At which biaxial strain in the (10-10) plane does the band gap of Al7InN8 (P3m1) come to 1.17 eV, within 0.01 eV? This is answered with PBEsol in VASP 6.6.1. Runs are available only at -2, -1, 0, +1 and +2 %.

The first setting is 0 %. It gives 1.42 eV. This is above the target. A second run, at −2 %, is needed to find the direction. It gives 1.44 eV. Moving this way made the value worse. So +2 %, on the other side, is tried next. It gives 1.17 eV. This lies close enough to the target of 1.17 eV. The search stops after three runs.